Search among crystals of space group P-3m1 for a given effective electron mass

Which of 9 crystals of space group P-3m1 has an effective electron mass of 0.737 mₑ within 0.020 mₑ? Effective electron mass is calculated one candidate at a time with r2SCAN in VASP 6.6.1. Each candidate's minimum direct gap is already known from earlier calculations:

```json
[
  {"candidate": "SrZn2N2", "minimum direct gap (eV)": 0.9},
  {"candidate": "KTlBr2", "minimum direct gap (eV)": 3.7},
  {"candidate": "KTlI2", "minimum direct gap (eV)": 3.4},
  {"candidate": "AlInCu2S4", "minimum direct gap (eV)": 1.6},
  {"candidate": "BaHfP2O8", "minimum direct gap (eV)": 5.3},
  {"candidate": "KIrS2", "minimum direct gap (eV)": 1.7},
  {"candidate": "GaInCu2O4", "minimum direct gap (eV)": 1.5},
  {"candidate": "KTlCl2", "minimum direct gap (eV)": 4.2},
  {"candidate": "Sr4Nb2O9", "minimum direct gap (eV)": 3.5}
]
```

For crystals of space group P-3m1, earlier results link a larger minimum direct gap mostly to a larger effective electron mass. The choice of candidates follows this. First candidate: KIrS2, 0.455 mₑ. Since the result falls short, the next pick has a larger minimum direct gap: KTlBr2 at 3.7 eV, yielding 0.409 mₑ. For KTlBr2 the value went the wrong way, so minimum direct gap is not the only factor. Continuing. Since the target is undershot, the next candidate is BaHfP2O8, whose minimum direct gap is larger at 5.3 eV, and it returns 0.732 mₑ. This crystal is the one looked for, and the search ends here.